# Steering the mean nearest-neighbour distance of Nb3MoSe8 (Pmm2) with the biaxial strain in the (010) plane

The mean nearest-neighbour distance of Nb3MoSe8 (Pmm2) should come to 2.5951 Å, within 0.0020 Å. The question is which biaxial strain in the (010) plane achieves this, and rev-vdW-DF2 calculations in VASP 6.6.1 settle it. The calculations could be run only at -3, -1.5, 0, +1.5 and +3 %.

At 0 %, the first calculation yields 2.5826 Å. The result is too low. Basic physics says that stretching a crystal usually moves its atoms apart. This makes +3 % the sensible next setting. It returns 2.6014 Å. A straight line through the last two runs reaches the target at about +2.0 %. The nearest available setting is +1.5 %, which gives 2.5913 Å. No setting hits the target. The results for +1.5 % and +3 %, two neighbouring settings, bracket 2.5951 Å. Both miss by more than the tolerance. The nearest is +1.5 %, which gives 2.5913 Å. Drawing a straight line between the two results puts the target at roughly +2.1 %.